## ScGaInN3 (Cm): finding the biaxial strain in the (100) plane that gives the wanted strain normal to the plane

For ScGaInN3 (Cm), which biaxial strain in the (100) plane gives a strain normal to the plane of −0.69 %? A result within 0.20 % counts. We find out with PBEsol in Quantum ESPRESSO 7.5. Pick from -1.6, -0.8, +0.8 and +1.6 %. Those are the only settings we can run.

At +1.6 %, the first run gives −1.50 %.

With the value too low, we look to what we know: a crystal that is stretched in a plane usually gets thinner across it. This points to +0.8 %, which gives −0.75 %. That is within the tolerance, so the search stops here.